Using UPET with PET-OMat-S, we calculate the transverse speed of sound of 11 crystals of space group Amm2, one at a time, looking for a value of 1.53 km/s within 0.09 km/s.

The following table gives the mean nearest-neighbour distance for each candidate, as found in earlier calculations.

| candidate | mean nearest-neighbour distance (Å) |
|---|---|
| Ti3CoPt2Si2Ge | 2.433 |
| MnCd3S4 | 2.492 |
| Th2LaCd3Ir3 | 2.903 |
| YPdC2 | 1.872 |
| Fe3CoNi4B4 | 2.120 |
| Al4AsP3 | 2.396 |
| Sc5ZrGaTe2 | 2.887 |
| Ti3CoPd2Ge3 | 2.488 |
| NiCu2Sn | 2.596 |
| Fe6CoPt | 2.488 |
| Ni2CuAu3Sn2 | 2.622 |

To guide the choice, we rely on earlier results for crystals of space group Amm2: where the mean nearest-neighbour distance is larger, the transverse speed of sound is mostly lower.

First, Fe3CoNi4B4 is calculated, giving a transverse speed of sound of 3.73 km/s.

Since the value is too high, we try Th2LaCd3Ir3, whose mean nearest-neighbour distance is larger at 2.903 Å. The result is 1.58 km/s.

This is the crystal we were looking for, so the search stops here.